Search over 10 films with (110) faces for a band gap of 3.04 eV, within 0.05 eV. Method: PBEsol. Program: the unnamed code. One candidate per run.

Known mean nearest-neighbour distance, taken from earlier calculations, per candidate:

```
candidate      crystal structure                    film  mean nearest-neighbour distance (Å)
CoCu2(110)                  C2/m                   4.7 Å                                2.352
Mg2SbN3(110)              Cmc2_1                  15.4 Å                                1.994
AlNiCu(110)                 I4mm                   8.2 Å                                2.412
Ca2Ge3O8(110)               C2/m                  10.3 Å                                1.891
TiMo8(110)                I4/mmm                  13.3 Å                                2.658
TiAl2Ag(110)              P4/mmm                   8.1 Å                                2.747
GaAlN2(110)               P4/mmm                   4.1 Å                                2.032
LaNiBi(110)         half-Heusler                   9.4 Å                                2.636
AlCoAgIr(110)                  –  8 Å, Ag at the surface                                2.502
GeSe2(110)                  Pa-3                   4.8 Å                                2.407
```

For films with (110) faces, earlier results indicate that the band gap is mostly smaller where the mean nearest-neighbour distance is larger. The search uses this to decide which candidate to try.

1. GaAlN2(110) is calculated first. It gives 1.13 eV.
2. Below the target. A smaller mean nearest-neighbour distance is needed, so Ca2Ge3O8(110) comes next, with 1.891 Å. Its result is 3.03 eV.

Ca2Ge3O8(110) meets the target with 3.03 eV. The search took two runs.